Which of 10 crystals that contain indium reaches a band gap of 2.05 eV, within 0.06 eV? We compute candidates one by one using PBE in CP2K 2026.2. The mean atomic mass is already known for every candidate:

```
candidate              mean atomic mass (u)
In2CdTe2Se2 (Fmm2)                      108
In2SbAs (R3m)                           107
ScGaIn2O6 (R-3)                          44
Al2In4As5P (Cm)                          77
AlInAu (half-Heusler)                   113
AlGa4InN6 (Cm)                           42
In2Pb (cubic Laves)                     146
InBSbP (P3m1)                            70
In2PdSn (P3m1)                          114
SrGa2In2 (Imm2)                          91
```

Earlier results for crystals that contain indium show that those with a higher mean atomic mass mostly have a smaller band gap. This guides the choice of candidates.

Starting candidate In2Pb. Result: 0.00 eV. Too low. We pick ScGaIn2O6 with a lower mean atomic mass of 44 u and obtain 2.05 eV. This crystal is the one the search looks for, so it stops here.